We look for the thickness of a film with (0001) faces that brings the work function of WSn2 (P6_222) to 4.28 eV (tolerance 0.01 eV), calculating with PBE in GPAW. Keep in mind that runs are restricted to 7.5, 10, 12.5 and 15 Å.

At 10 Å, the result is 4.20 eV. That falls short of the target. A second run at 12.5 Å should show the direction, and it gives 4.19 eV. The result moved away from the target, so we go to the other side, at 7.5 Å, and get 4.28 eV. That is within the tolerance, so the search stops here.